# Picking one of the crystals that contain zirconium by its formation energy

The question was which of 14 crystals that contain zirconium had a formation energy of -1.958 eV/atom, within 0.050 eV/atom. We calculated the formation energy one candidate at a time, with PBE+D3(BJ) in VASP.

Earlier calculations gave the mean nearest-neighbour distance of each candidate. The table lists them.

| candidate | structure | mean nearest-neighbour distance (Å) |
|---|---|---|
| Zr2HfTaSe8 | C2/m | 2.647 |
| ZrMoTe2Se2 | P3m1 | 2.678 |
| ZrMoSe4 | Cm | 2.575 |
| ZrTeSe | P6_3mc | 2.764 |
| ZrHfSn2Se4S4 | C2/m | 2.609 |
| ZrHfP2Cl2 | Pm | 2.555 |
| ZrTiS4 | P-3m1 | 2.488 |
| ZrW3Se8 | Pmm2 | 2.558 |
| ZrPt4Se10 | P-3m1 | 2.556 |
| ZrTi3S8 | P2/m | 2.432 |
| ZrTiTe4 | Cmc2_1 | 2.746 |
| ZrTiCl8 | P-1 | 2.325 |
| ZrWTe2S2 | P-6m2 | 2.690 |
| ZrSiGe2O8 | Pmm2 | 1.848 |

Among crystals that contain zirconium, a larger mean nearest-neighbour distance had mostly gone with a higher formation energy in earlier results. We used this to choose.

We started with ZrMoSe4. It gave -0.849 eV/atom. The result was above the target. We chose ZrSiGe2O8, whose mean nearest-neighbour distance was smaller at 1.848 Å. It gave -2.113 eV/atom. Below the target. A crystal with a larger mean nearest-neighbour distance was needed. We took ZrTiCl8 (2.325 Å), which gave -1.785 eV/atom. The search ended without a match. The results so far and the search rule put the wanted mean nearest-neighbour distance between 1.848 Å and 2.325 Å. No untried candidate lay in that range. The closest result was that of ZrSiGe2O8, at -2.113 eV/atom.